Finding the share of Co replaced by Ni at which Hf3Co2Si3 (Cmcm) reaches the wanted lattice parameter a

To see where the lattice parameter a of Hf3Co2Si3 (Cmcm) comes to 3.7954 Å within 0.0008 Å, I varied the share of Co replaced by Ni and calculated each case with PBEsol in the unnamed code. Runs are possible only at 0, 25, 50, 75 and 100 %.

The first calculation was at 100 %. It came out at 3.8106 Å. The value from my first run was too high, and that run had used the last setting available in that direction. That left one side only, so I tried 75 % and got 3.8005 Å. Still not far enough, so I pushed on to 50 %, which gave 3.7952 Å. This meets the target of 3.7954 Å within the tolerance, and I ended the search after three runs.

For reference, this table lists every run from above in the order it was made.

```
share replaced (%)   a (Å)
100                 3.8106
75                  3.8005
50                  3.7952
```